## Screening crystals of space group Fm-3m that contain iodine for a specified density

This section searches 11 crystals of space group Fm-3m that contain iodine for a density of 4.1 g/cm³, with a tolerance of 0.1 g/cm³. We compute the density of one candidate after another with r2SCAN in the unnamed code.

For every candidate the mean atomic mass is already known. The table gives it.

```
candidate  mean atomic mass (u)
Cs2GePbI6                 130.7
Rb2LiSbI6                 106.1
K2LiSbI6                   96.8
K3MoI6                     97.5
Cs2AlCuI6                 111.8
Cs2InCuI6                 120.6
Cs2SnI6                   127.3
Cs2PtI6                   135.8
Cs2ZrI6                   124.3
Cs2LiSbI6                 115.6
Cs2InAgI6                 125.0
```

For crystals of space group Fm-3m that contain iodine, previous results indicate that mean atomic mass and density mostly rise together, so that a higher mean atomic mass points to a higher density. This serves as a guide in the search. The search starts with Cs2LiSbI6. Its density is 4.4 g/cm³. We are above the target and move to Rb2LiSbI6, whose mean atomic mass of 106.1 u is lower. This gives 4.1 g/cm³. With this crystal the search reaches its goal. It takes two runs in all.